Search among crystals of two elements for a target density

Among 11 crystals of two elements, one with a density of 17.922 g/cm³ (tolerance 0.500 g/cm³) is sought. Each candidate is calculated in turn at the r2SCAN+D3(BJ)-ATM+SOC level in the unnamed plane-wave code. The mean atomic mass of each candidate is already known and is listed below.

```
candidate    structure  mean atomic mass (u)
Bi2Te3            R-3m                   160
InSe         rock salt                    97
TaN            WC type                    97
Ti2Pd           P4/nmm                    67
PtS2         CdI2 type                    86
ZrTa              Cmmm                   136
CuAu3             Cmmm                   164
AgAu5              R32                   182
AgAu3             Cmmm                   175
ZnTe       zinc blende                    96
InSb       zinc blende                   118
```

Earlier results show that densities of crystals of two elements mostly rise with their mean atomic masses. The choice of candidates follows this.

AgAu3 is calculated first and gives 16.936 g/cm³.

Below target. Next is AgAu5, with a higher mean atomic mass (182 u). Result: 17.584 g/cm³.

The result matches the target, which identifies this crystal as the one sought and ends the search.